The aim is to identify, among 11 crystals of space group P-3m1 that contain tellurium, a crystal whose minimum direct gap is 0.34 eV to within 0.04 eV. Candidates are calculated one after another with rev-vdW-DF2 using VASP.

Values of mean nearest-neighbour distance from earlier calculations are available for all candidates and are shown here.

| candidate | mean nearest-neighbour distance (Å) |
|---|---|
| CdBi4Te7 | 3.089 |
| WMoTe3Se | 2.675 |
| Sc4CdTe7 | 2.899 |
| Mg2In2Te2S3 | 2.582 |
| Pb3Te2Se | 3.176 |
| MoTeSe | 2.610 |
| PbBi4Te7 | 3.142 |
| BeTe | 2.461 |
| SnBi4Te7 | 3.125 |
| Y2Ge2Te5 | 2.991 |
| Ge2Bi2Te5 | 3.034 |

The choice of candidate is guided by earlier results for crystals of space group P-3m1 that contain tellurium: where the mean nearest-neighbour distance is larger, the minimum direct gap is mostly smaller.

The first calculation, for Ge2Bi2Te5, yields 0.54 eV.

To bring the result down, a crystal with a larger mean nearest-neighbour distance is chosen, namely SnBi4Te7 at 3.125 Å, and it yields 0.31 eV.

The search therefore ends with this crystal, having required two runs in total.